Among 8 crystals of space group Imm2 that contain arsenic, I wanted one with a maximum zone-centre phonon frequency without LO shift of 347 cm⁻¹, to within 7 cm⁻¹. The maximum zone-centre phonon frequency without LO shift was calculated with PET-OMat-S in UPET for one candidate at a time. From earlier calculations I have the bulk modulus for every candidate:

| candidate | bulk modulus (GPa) |
|---|---|
| AlIn2As2N | 72.6 |
| GaIn4As2P3 | 56.2 |
| Al3SbAs2 | 60.2 |
| TaNbAsP | 181.5 |
| Al7As2P3N2 | 93.6 |
| Ga7As2P3N2 | 83.6 |
| In7As2P3N2 | 65.2 |
| B7As2P3N2 | 170.1 |

In earlier results for crystals of space group Imm2 that contain arsenic, the maximum zone-centre phonon frequency without LO shift is mostly higher when the bulk modulus is higher. This trend guides the choice. The search starts at GaIn4As2P3, whose maximum zone-centre phonon frequency without LO shift is 315 cm⁻¹. Since the result is below the target, I picked In7As2P3N2, with a higher bulk modulus of 65.2 GPa. Its result is 398 cm⁻¹. Linear estimate: bulk modulus of about 59.7 GPa. Nearest candidate left: Al3SbAs2 (60.2 GPa), result 343 cm⁻¹. This crystal is the match, and the search is finished after three runs.